We have 12 crystals that contain yttrium to choose from. We want one with a Young's modulus of 51 GPa, give or take 9 GPa. Each candidate is calculated in turn with MACE-MPA-0 in MACE.

The table below lists the mean nearest-neighbour distance for every candidate, taken from earlier calculations.

```
candidate	structure	mean nearest-neighbour distance (Å)
YSc3In2N6	Cm	2.247
YHg	CsCl type	3.230
LaLu3Y2O9	Cm	2.229
YTlSeS	R3m	2.910
DyYN2	P4/mmm	2.455
LuY	P-3m1	3.427
Y2Te2O	P-6m2	2.737
LuY3Si6N8O6	Cm	1.801
Y4Al2Si4SnPb	P-1	2.771
YSc2In2N5	R-3m	2.329
YScBi2O6	R3	2.208
Y2CrCoO6	P-6m2	2.010
```

Earlier results for crystals that contain yttrium show that those with a larger mean nearest-neighbour distance mostly have a lower Young's modulus. We use this to guide the choice.

First candidate: YScBi2O6. Its Young's modulus is 119 GPa.

The result is too high. We move to a larger mean nearest-neighbour distance and take DyYN2 (2.455 Å). It gives 288 GPa.

This is further from the target than before, even though DyYN2 was chosen by the rule of thumb. Clearly the mean nearest-neighbour distance is not the only thing that matters. We keep going. We are above the target. So we look for a larger mean nearest-neighbour distance. LuY, at 3.427 Å, gives 60 GPa.

This is the crystal we were looking for.